# Search for a specified surface energy in films with (11-20) faces

Using PBEsol in Quantum ESPRESSO 7.5, we calculate the surface energy of 10 films with (11-20) faces one by one until a value of 0.9 J/m², within 0.1 J/m², is found.

For each candidate, the mean nearest-neighbour distance from earlier calculations is given below.

| candidate | crystal structure | film | mean nearest-neighbour distance (Å) |
|---|---|---|---|
| Pb5Te2S3(11-20) | R-3m | 4.3 Å | 2.7888 |
| K5Br2Cl3(11-20) | R-3m | 6.8 Å | 3.1033 |
| LiMoO2(11-20) | R-3m | 6.9 Å | 2.0097 |
| Ca2N(11-20) | R-3m | 7.1 Å | 2.2135 |
| Na6BiSb(11-20) | P-6m2 | 5.4 Å | 3.0663 |
| W2MoN3(11-20) | P-6m2 | 5.7 Å | 2.0778 |
| ZrNbN2(11-20) | P-6m2 | 4.6 Å | 2.0353 |
| NbP(11-20) | WC type | 11.5 Å | 2.4880 |
| LaGaO3(11-20) | R-3c | 5.5 Å | 2.0005 |
| In2TeC(11-20) | R3m | 7.9 Å | 2.3193 |

Among films with (11-20) faces, a larger mean nearest-neighbour distance mostly goes with a lower surface energy, according to earlier results. The search uses this trend.

The calculation begins with In2TeC(11-20) and yields 0.5 J/m².

The value is too low. We therefore turn to W2MoN3(11-20), whose mean nearest-neighbour distance is smaller at 2.0778 Å, and obtain 2.1 J/m².

A straight line through the two most recent results meets the target at a mean nearest-neighbour distance near 2.2589 Å. The nearest remaining candidate, Ca2N(11-20) with 2.2135 Å, gives 0.8 J/m².

This matches the target of 0.9 J/m², so the search ends with this crystal.